**Ionisation energy among films that contain zinc**

Among 10 films that contain zinc, the target is an ionisation energy of 6.321 eV to within 0.050 eV. Calculations use LDA in Quantum ESPRESSO 7.5 and treat one candidate at a time.

For each candidate, the mean nearest-neighbour distance is known from earlier calculations:

| candidate | crystal structure | film | mean nearest-neighbour distance (Å) |
|---|---|---|---|
| ZnHgF4(100) | Cmmm | 7.0 Å | 2.06 |
| ZnSiAsP(11-20) | R3m | 7.7 Å | 2.24 |
| ZnCdSe2(11-20) | R3m | 8.1 Å | 2.43 |
| InGaZnO4(11-20) | R3m | 8.2 Å | 1.92 |
| Zn2GeS4(101) | I-42m | 14.0 Å | 2.22 |
| Zn3Hg2Te4Se(010) | Imm2 | 6.5 Å | 2.59 |
| ZnHgTeSe(11-20) | R3m | 8.5 Å | 2.50 |
| MgZn3CdS5(11-20) | R3m | 7.7 Å | 2.28 |
| ZnS(10-10) | P6_3mc | 7.5 Å | 2.19 |
| ZnCdO2(11-20) | R3m | 10.0 Å | 1.95 |

For films that contain zinc, earlier results indicate that the ionisation energy is mostly lower where the mean nearest-neighbour distance is larger. The choice of candidates follows this trend.

1. First, ZnHgTeSe(11-20) is calculated. Its ionisation energy is 5.405 eV.
2. Too low. Next is MgZn3CdS5(11-20), whose mean nearest-neighbour distance is smaller at 2.28 Å. Result: 6.335 eV.

This crystal meets the target of 6.321 eV, and the search stops here.